Which of 11 crystals that contain niobium has a Young's modulus of 62 GPa, to within 10 GPa? The Young's modulus is obtained candidate by candidate from PET-MAD-S 1.6 calculations in UPET.

Values of mean nearest-neighbour distance for the candidates, obtained in earlier calculations, are collected in the table below.

| candidate | structure | mean nearest-neighbour distance (Å) |
|---|---|---|
| TaNbW2 | C2/m | 2.78 |
| ZrHf2Nb2N5 | I4mm | 2.23 |
| NbAl5 | P-3m1 | 2.81 |
| TiNb2MoN4 | P-6m2 | 2.16 |
| Ta2Nb2Mo2C3 | C2/m | 2.15 |
| Nb2CuAuSi4 | P-4m2 | 2.58 |
| Ti3Nb2V2N7 | R3m | 2.10 |
| NbAlPtRu | P4mm | 2.62 |
| TaNb2CN2 | P-6m2 | 2.23 |
| TaNbP4 | Cm | 2.45 |
| Ta2Nb2CN3 | Cmmm | 2.16 |

In earlier work on crystals that contain niobium, crystals with a larger mean nearest-neighbour distance were mostly found to have a lower Young's modulus. The search uses this tendency to select candidates. For the first candidate, TaNb2CN2, the calculation gives 474 GPa. The value lies above the target. The search therefore moves to NbAl5, with a larger mean nearest-neighbour distance of 2.81 Å, and obtains 56 GPa. The result matches the target of 62 GPa within the tolerance, so this is the crystal that was looked for.